Task: among 13 crystals of space group P3m1, find one whose band gap is 2.02 eV, within 0.10 eV. The band gap comes from r2SCAN calculations in Quantum ESPRESSO, done one at a time. The structures come from an earlier relaxation with PBEsol.

The mean atomic mass of every candidate is known beforehand:

```
candidate    mean atomic mass (u)
ZnSiN2                         30
Ta2W3C2N3                      98
Ti2NbVCr2N6                    36
TiNbCN                         42
CoNiRuSi6                      43
MgZn2CdO4                      41
Cd4HgS5                        81
HfTiMoN3                       61
Al2BP3                         26
MgCd2S3                        58
Al2BN3                         18
MgBeO2                         16
CaZn2Cd3S6                     58
```

Among crystals of space group P3m1, a higher mean atomic mass mostly goes with a smaller band gap, according to earlier results. The search uses this as a guide.

1. The first candidate is MgBeO2. Its band gap comes out as 5.27 eV.
2. The result is above the target. A crystal with a higher mean atomic mass is next, MgCd2S3 at 58 u, and it gives 1.97 eV.

This is the crystal the search was aiming for.